# Screening crystals that contain selenium by isotopically pure lattice thermal conductivity at 300 K

The aim is to find, among 12 crystals that contain selenium, one with an isotopically pure lattice thermal conductivity at 300 K of 3.4 W/(m K) to within 0.6 W/(m K). Each candidate was calculated in turn with PET-OMAD-S in UPET 0.3.1. The table gives the Debye temperature of each candidate, taken from earlier calculations.

```
candidate,structure,elastic Debye temperature (K)
Zn4Se3O,P-43m,294.9
ZnBeSe2,P-4m2,342.1
Cd4Se3S,P-43m,181.8
Sr2CaSe3,P-3m1,274.7
Zn2HgTe2Se,I-4m2,191.7
Cd5Se4S,R3m,182.5
NaInSe2,R-3m,243.0
Zn4Se3S,P-43m,286.0
Mg2CdSeS2,Cmc2_1,247.3
Ca2MgSe3,P-3m1,332.9
ZnHgSe2,Pmn2_1,191.0
MgCdSeS,P3m1,214.2
```

For crystals that contain selenium, earlier results show that a higher Debye temperature mostly goes with a higher isotopically pure lattice thermal conductivity at 300 K. The choice of candidate follows this.

The first candidate is Zn4Se3O, with an isotopically pure lattice thermal conductivity at 300 K of 9.8 W/(m K).

The result is above the target, so we moved to NaInSe2, whose Debye temperature is lower at 243.0 K. It gives 1.7 W/(m K).

The last two results, taken on a straight line, point to a Debye temperature near 253.9 K. Next is Mg2CdSeS2, closest at 247.3 K. It gives 5.2 W/(m K).

The closest result was 1.7 W/(m K), obtained for NaInSe2. That is not close enough, as the results and the guiding rule indicate a Debye temperature between 243.0 K and 247.3 K, and no candidate left untried lies in that range. The search therefore closes without a result.